A search through films with (010) faces for a specific net spin moment per atom

The question is which of 14 films with (010) faces has a net spin moment per atom of 0.918 μB, within 0.050 μB. The net spin moment per atom is calculated with r2SCAN in the unnamed plane-wave code, one candidate at a time. Before these calculations, the structures had been relaxed with a different method, PBEsol. Here are the densities of states near the Fermi level of the candidates, taken from calculations done before:

```
candidate          crystal structure                     film  DOS within 0.2 eV of the Fermi level (states/eV per atom)
Ti3CrCN3(010)                     Cm                    7.5 Å                                                      0.365
FeCoRu(010)                        –   8 Å, Ru at the surface                                                      0.913
Mn2CrMoAs4(010)                    –  12 Å, Mo at the surface                                                      0.597
Ti2Ru2SeO7(010)                    –  13 Å, Se at the surface                                                      0.383
ScMnNi2P2(010)                Pmc2_1                   20.6 Å                                                      0.428
AlFeCo(010)                        –   8 Å, Al at the surface                                                      0.522
Zr2Ti2VN5(010)                  Imm2                    4.4 Å                                                      0.509
FeNiB2(010)                        –   7 Å, Fe at the surface                                                      0.385
MnCrAs2(010)                       –  12 Å, Cr at the surface                                                      0.563
Hf2V2SeO7(010)                     –  13 Å, Se at the surface                                                      0.264
FeCoCu(010)                        –   8 Å, Cu at the surface                                                      0.604
Mn2CrFeAs4(010)                    –  12 Å, Fe at the surface                                                      0.567
FeNiB(010)                         –   8 Å, Fe at the surface                                                      0.487
Mn2Fe3Ni5B10(010)                  –   7 Å, Mn at the surface                                                      0.430
```

What helps in picking candidates is that, for films with (010) faces, earlier results mostly pair a higher density of states near the Fermi level with a larger net spin moment per atom. For FeNiB2(010), the first one tried, the net spin moment per atom is 0.432 μB. We are below the target, so I chose AlFeCo(010), which has a higher density of states near the Fermi level (0.522 states/eV per atom). The calculation gives 1.359 μB. A straight line through the last two results puts the target at a density of states near the Fermi level of about 0.457 states/eV per atom. Of the remaining candidates, Mn2Fe3Ni5B10(010) comes nearest (0.430 states/eV per atom), and it gives 0.580 μB. Fitting a straight line to the last two results gives a density of states near the Fermi level of about 0.470 states/eV per atom. The remaining candidate closest to that is FeNiB(010) (0.487 states/eV per atom), and it comes out at 0.921 μB. So this crystal is the one, found after four runs.